Our target is a mean nearest-neighbour distance of 2.240 Å for BaSrHf2O6 (P4/mmm), within 0.001 Å. We vary the biaxial strain in the (001) plane and calculate each setting with PBE in VASP. We restrict the search to -0.8, 0, +0.8 and +1.6 %, since the setup allows runs at these settings only.

The first result is 2.247 Å, at 0 %.

The result so far is too high. Since stretching a crystal usually moves its atoms apart, the search moves to -0.8 %, which gives 2.240 Å. This falls within the tolerance, which completes the search in two runs.